## Finding the biaxial strain in the (001) plane that sets the strain normal to the plane of ScAl (CsCl type)

At which biaxial strain in the (001) plane does the strain normal to the plane of ScAl (CsCl type) reach -2.3 %, within 0.3 %? LDA calculations in VASP 6.6.1 are used to find out. Runs are available only at -2.4, -1.2, +1.2 and +2.4 %.

A first calculation at -2.4 % yields 4.2 %. The current value is too high, and a crystal that is stretched in a plane usually gets thinner across it. This points to +1.2 % as the next setting. It gives -1.7 %. The step helped but did not suffice. At +2.4 %, further along, the result is -3.2 %. The available settings do not reach -2.3 % within the tolerance. It lies between the results for +1.2 % and +2.4 %, which are neighbours. +1.2 % is nearest, with -1.7 %. By linear interpolation, the target corresponds to about +1.7 %.

All runs are collected in the following table, in the order of calculation.

| strain (%) | normal strain (%) |
|---|---|
| -2.4 | 4.2 |
| 1.2 | -1.7 |
| 2.4 | -3.2 |